Calculations with SCAN in VASP are used to identify which of 8 crystals that contain strontium has a degree of spin polarisation near the Fermi level of 69 %, within 3 %. The candidates are treated one at a time. All values refer to crystal structures that had been relaxed with PBE in an earlier step.

For all candidates, the mean atomic mass is available beforehand. The values are as follows.

| candidate | mean atomic mass (u) |
|---|---|
| Sr2VO4 (I4/mmm) | 41.5 |
| BaSrCrBiSe6 (F-43m) | 96.0 |
| Sr2RuSnO6 (P4/mmm) | 49.1 |
| Sr2ZrIrO6 (P4/mmm) | 55.5 |
| Sr2CrO4 (I4/mmm) | 41.6 |
| BaSrRu2O6 (Imm2) | 52.3 |
| SrMnPb2 (I4/mmm) | 139.2 |
| Sr2NbRuO6 (I4/m) | 46.5 |

The choice is guided by earlier results for crystals that contain strontium, in which those with a higher mean atomic mass mostly have a lower degree of spin polarisation near the Fermi level.

The search begins with BaSrRu2O6, which gives 99 %. Since the value is too high, a candidate with a higher mean atomic mass follows, namely BaSrCrBiSe6 with 96.0 u. The calculation gives 4 %. A straight line through the last two results puts the target at a mean atomic mass of about 66.1 u. Of the remaining candidates, Sr2ZrIrO6 comes nearest (55.5 u), and it gives 61 %. The search ends here without a match. Taken together with the guiding rule, the results so far place the mean atomic mass of the wanted crystal between 52.3 u and 55.5 u, yet none of the untried candidates falls in this interval. The closest result, obtained after three runs, was that of Sr2ZrIrO6, at 61 %.